The aim is to find, among 12 crystals that contain zirconium, a crystal whose volume per atom equals 14.2 Å³ to within 0.2 Å³. Candidates are evaluated successively by SevenNet-l3i5 calculations with SevenNet.

The following table gives the known mean atomic mass for all candidates.

| candidate | structure | mean atomic mass (u) |
|---|---|---|
| Sr2ZrHfO6 | P4/mcc | 54.09 |
| Ca3Zr2O7 | I4/mmm | 34.56 |
| ZrHf2SnO8 | Cm | 57.91 |
| Zr3O | P6_322 | 72.42 |
| ZrHfSi2O8 | Cm | 37.82 |
| ZrHfTi2O8 | P-4m2 | 41.12 |
| RbLaZrHfO6 | Cm | 59.01 |
| ZrSi2 | Cmcm | 49.13 |
| Zr3Ta2C5 | P-6m2 | 69.56 |
| Zr2HfPb3O9 | Amm2 | 75.10 |
| BaSrZrHfO6 | P4/mmm | 59.07 |
| Li2ZrO3 | C2/c | 25.52 |

As earlier results for crystals that contain zirconium show, candidates whose mean atomic mass is higher usually have a volume per atom that is larger as well. The search is steered by this trend.

1. We begin with ZrHfSi2O8, for which the volume per atom comes out as 12.0 Å³.
2. The result being too low, the search proceeds to Sr2ZrHfO6, whose mean atomic mass of 54.09 u is higher. It returns 14.2 Å³.

With this result, the desired crystal has been found after two runs in total.